**Tuning the Fermi velocity of Ni2SbAs (P-6m2) by pressure**

Sought: the pressure that gives Ni2SbAs (P-6m2) a Fermi velocity of 5.98 ×10⁵ m/s ± 0.02 ×10⁵ m/s. Method: PBEsol. Program: the unnamed code. Calculations are available only at 0, 2, 4, 6 and 8 GPa.

The search begins at 0 GPa with a result of 5.78 ×10⁵ m/s.

Run 1 was placed at a boundary setting and returned a value below the target. All remaining candidates lie on one side of it. The next run, at 4 GPa, returned 5.99 ×10⁵ m/s.

This is within the tolerance of the target, and the search ends.

An interpolated estimate of the setting for exactly 5.98 ×10⁵ m/s is 3.81 GPa.